We have 13 crystals of space group C2/m and want one with a formation energy of -1.765 eV/atom, give or take 0.090 eV/atom. Each candidate gets its own SevenNet-l3i5 calculation in SevenNet 0.13.0.

For each candidate, the table lists the mean atomic mass, which is known beforehand.

| candidate | mean atomic mass (u) |
|---|---|
| Sr2CuAuO4 | 62.47 |
| LiNbO3 | 29.57 |
| Pb2SeS | 131.36 |
| Ca4AgAuO6 | 46.76 |
| Sr4ScNbO8 | 44.02 |
| Ca5Zn2O7 | 31.65 |
| ZrTi6N7 | 34.03 |
| CaAl2Ga2 | 46.70 |
| KTaO3 | 53.61 |
| BaAl2Ga2 | 66.15 |
| Ni4Pd | 68.24 |
| SrAl2Ga2 | 56.21 |
| Zn2Si2GeO8 | 29.81 |

Earlier data on crystals of space group C2/m suggest that the mean atomic mass and the formation energy rise together: a higher mean atomic mass mostly comes with a higher formation energy. The choice of candidates follows this.

The search starts with BaAl2Ga2. Its formation energy is -0.379 eV/atom. That is too high, so we pick a crystal with a lower mean atomic mass: Zn2Si2GeO8, with 29.81 u. It gives -1.980 eV/atom. The last two results, joined by a straight line, suggest a mean atomic mass of about 34.69 u. Among those left, ZrTi6N7 (34.03 u) fits best. Its result is -1.739 eV/atom. This is the crystal the search is after, found after three runs.